The aim of this series is to determine at which biaxial strain in the (0001) plane the volume per atom of La (P6_3/mmc) reaches 34.59 Å³, within 0.10 Å³. Calculations with PBEsol in the unnamed plane-wave code are used to answer this. Calculations can be carried out only at the following settings: -2, -1, 0, +1 and +2 %.

The initial run was made at 0 % and produced 34.05 Å³. It is established that stretching a crystal usually gives it more volume. Given that the value so far is too low, the next setting to examine is +2 %, and its result is 35.22 Å³. A straight line through the last two runs reaches the target at about +0.9 %. The nearest available setting is +1 %, which gave 34.64 Å³. The tolerance is met, and the search is accordingly closed.

A summary of every run described above follows, listed in the order in which the runs were completed.

```
strain (%)  volume per atom (Å³)
0                          34.05
2                          35.22
1                          34.64
```